The question is which of 12 crystals that contain potassium has a density of 4.6 g/cm³ within 0.1 g/cm³. To answer it, we calculate the density with PBEsol in VASP 6.6.1, taking the candidates one by one. We already know the mean atomic mass of all the candidates, and it is given in the following table.

```
candidate,structure,mean atomic mass (u)
K2SiO3,Cmcm,25.71
KGa2AuTe4,I-4,110.74
K2CO3,P2_1/c,23.03
K2VAgSe4,Fddd,69.11
KGaSO,Pmm2,39.22
KLiMn2O4,Pmm2,27.49
K2GaAuCl6,Fm-3m,55.76
K4SnO4,P-1,37.68
KI3,I4/mmm,104.95
K2SrCdSb2,Pmc2_1,86.96
KZnAs,P6_3/mmc,59.80
KLaAs,Imm2,84.31
```

Our choice is guided by earlier results for crystals that contain potassium, in which a higher mean atomic mass mostly went along with a higher density.

The search opens with KGa2AuTe4, whose calculated density is 5.8 g/cm³.

As the last result is too high, we pick K2VAgSe4, whose mean atomic mass of 69.11 u is lower, and find 4.1 g/cm³.

A straight line through the last two results puts the target at a mean atomic mass of about 81.35 u. Of the crystals left, KLaAs comes nearest, with 84.31 u, and it gives 4.6 g/cm³.

That falls within the tolerance, so the search ends here with this crystal after three runs.